At what biaxial strain in the (0001) plane does the density of Ta4V6SiGe (P-3m1) reach 10.708 g/cm³, within 0.020 g/cm³? Calculations with PBEsol in VASP answer this. The choice of setting is limited to -1, 0, +1 and +2 %.

The first setting tried is 0 %. It yields 10.827 g/cm³. The value so far is too high. Since stretching a crystal usually lowers its density, the next setting is +2 %. It gives 10.580 g/cm³. The linear estimate from the last two runs is about +1.0 %. We take +1 %, the nearest available, and obtain 10.697 g/cm³. Close enough to the target of 10.708 g/cm³. The search ends after three runs.